The aim is to identify, among 10 crystals of space group P4/mmm that contain platinum, a crystal whose volume per atom is 14.9 Å³ within 0.1 Å³. Candidates are calculated sequentially with MACE-MPA-0, using MACE.

The following table lists the mean atomic mass, already known, for each candidate.

```json
[
  {"candidate": "Al4CoPtRu2", "mean atomic mass (u)": 70.51},
  {"candidate": "Al4NiCu2Pt", "mean atomic mass (u)": 61.10},
  {"candidate": "Co2PtRuSi8", "mean atomic mass (u)": 53.22},
  {"candidate": "AlCuPt6", "mean atomic mass (u)": 157.63},
  {"candidate": "Sc2PtIr", "mean atomic mass (u)": 119.30},
  {"candidate": "AuPt", "mean atomic mass (u)": 196.03},
  {"candidate": "NiAgPt2", "mean atomic mass (u)": 139.18},
  {"candidate": "FeNiPt2", "mean atomic mass (u)": 126.17},
  {"candidate": "AlInPt6", "mean atomic mass (u)": 164.04},
  {"candidate": "Al4Ni3Pt", "mean atomic mass (u)": 59.89}
]
```

Among crystals of space group P4/mmm that contain platinum, a higher mean atomic mass has in earlier results mostly gone with a larger volume per atom, and the choice is made accordingly. The first calculation, for AlInPt6, gives 15.9 Å³. As the result lies above the target, NiAgPt2 is chosen next for its lower mean atomic mass of 139.18 u. It yields 15.0 Å³. The result agrees with the target of 14.9 Å³ within the tolerance, and this crystal is therefore the one that was sought.